**Screening of crystals of three elements for a target transverse speed of sound**

Among 12 crystals of three elements, a crystal with a transverse speed of sound of 3.036 km/s (tolerance 0.060 km/s) is sought. Candidates are calculated one after the other with MACE-MPA-0+D3(BJ) using MACE 0.3.16. The mean nearest-neighbour distance of each candidate is known from earlier calculations and is listed in the following table.

```
candidate	structure	mean nearest-neighbour distance (Å)
Zn3Cd5Se8	Cm	2.5315
Hf3Si3N8	R3	1.7930
ZrPtSn	half-Heusler	2.7483
MgZn4O5	R3m	1.9863
ZrNiSn	half-Heusler	2.6355
K2PtI4	P4/mmm	2.9228
Ga5InAs6	P3m1	2.4756
GaInAs2	P-4m2	2.5278
Zn4Te3Se	Pm	2.5535
NaLaTe2	R-3m	3.2067
Hf5SiN8	R-3m	2.0227
MgGeN2	R3m	1.8853
```

In earlier results for crystals of three elements, the mean nearest-neighbour distance and the transverse speed of sound mostly change in opposite directions: a larger mean nearest-neighbour distance is accompanied by a lower transverse speed of sound. The choice of candidates follows this trend.

A first calculation is made for MgGeN2, giving 3.909 km/s. Since the result is too high, a larger mean nearest-neighbour distance is required. The candidate Ga5InAs6 (2.4756 Å) gives 2.397 km/s. The value falls short of the target. Next, Hf5SiN8 is chosen for its smaller mean nearest-neighbour distance (2.0227 Å), and 2.985 km/s is obtained. The search is ended here, since this crystal is the one sought. It was found after three runs.